### Finding the shear strain between [0001] and [1-100] at which GeTe (R3m) attains a chosen band gap

This section concerns the shear strain between [0001] and [1-100] needed for the band gap of GeTe (R3m) to reach 0.436 eV, within a tolerance of 0.004 eV. I ran LDA calculations in Elk 10.4.9 at successive settings. All calculations start from structures that I relaxed previously with HSE06. Calculations can be carried out only at the following settings: 0, +0.75, +1.5 and +2.25 %.

My first run used 0 % and gave a value of 0.490 eV. Starting from an extreme setting gave a value that was too high. With every remaining setting on one side, +0.75 % was tried next, and the result was 0.464 eV.

A straight line through the last two runs reaches the target at about +1.56 %. The nearest available setting is +1.5 %, which gave 0.439 eV. This lies within the tolerance around the target of 0.436 eV, so I ended the search after three runs.